The transverse speed of sound of KI (rock salt) should come to 1.320 km/s, within 0.020 km/s. Calculations in VASP with PBEsol show at which share of K replaced by Cs this happens. Runs are possible only at 0, 25, 50, 75 and 100 %.

The first try uses 50 % and yields 1.186 km/s. That is too low. One run does not show which way to go, so a second run follows at 100 %. It gives 1.077 km/s. The result moves further from the target, so we switch to the other side and run at 0 %. It yields 1.381 km/s. By a straight line through the two latest runs, the target falls at about 20 %. The closest setting, 25 %, yields 1.273 km/s. 0 % and 25 % sit next to each other in the list of settings. Their results enclose 1.320 km/s, but each misses it by more than the tolerance. The search stops here with 25 % as the closest, at 1.273 km/s. A straight line between the two points crosses the target near 14 %.